Which of 13 point defects in crystals that contain germanium has a substitution energy of 1.2 eV, within 0.1 eV? To answer this, the substitution energy is computed for each candidate in turn, with SevenNet-l3i5 in SevenNet.

Earlier calculations give the following values of change in volume per atom for the candidates.

| candidate | crystal structure | defect | change in volume (%) |
|---|---|---|---|
| Si4GeC3 | P-43m | Sb-doped, cell of 32 atoms | 8.12 |
| Cd2GeSnO6 | R3 | In-doped, cell of 40 atoms | 4.08 |
| Si4Ge5Sn | I-4 | Al-doped, cell of 30 atoms | 0.88 |
| Ag2HgGeTe3S | Cm | Br-doped, cell of 32 atoms | 3.23 |
| ZnGeO3 | Pnma | P-doped, cell of 40 atoms | 3.73 |
| Ge | Pm-3m | Bi-doped, cell of 32 atoms | 3.37 |
| SiGe3 | C2/m | In-doped, +1% biaxial strain in the (11-20) plane, cell of 32 atoms | 1.29 |
| MgGeP2 | I-42d | As-doped, cell of 32 atoms | 0.72 |
| ZnGeCS | I2_12_12_1 | I-doped, cell of 32 atoms | 2.63 |
| SiGeSn2 | P3m1 | As-doped, cell of 32 atoms | 0.62 |
| WSiGe | C2/m | In-doped, cell of 36 atoms | 1.49 |
| Si7Ge | Amm2 | In-doped, cell of 32 atoms | 1.62 |
| SiGe3O8 | R-3 | Ga-doped, cell of 24 atoms | 1.94 |

Earlier results for point defects in crystals that contain germanium show that a larger change in volume per atom mostly goes with a higher substitution energy. This tendency guided the choice of candidates.

The search begins with Bi-doped Ge, which gives 0.5 eV.

This result is too low, so a crystal with a larger change in volume per atom is taken next: In-doped Cd2GeSnO6, with 4.08 %. It gives 1.3 eV.

As the result lies within the tolerance, the search ended with this crystal.